At what biaxial strain in the (001) plane does VWSi4 (C2/m) have a density of 7.019 g/cm³, within 0.010 g/cm³? MACE-MPA-0 runs in MACE are used to find out. Runs are possible only at 0, +1, +2 and +3 %.

The first run, at 0 %, gives 7.290 g/cm³. The value so far is too high. Since stretching a crystal usually lowers its density, the next setting is +2 %. It gives 7.111 g/cm³. By a linear estimate, the target lies near +3.0 %. The next run uses the nearest setting, +3 %, and returns 7.024 g/cm³. Close enough to 7.019 g/cm³. The search stops after three runs.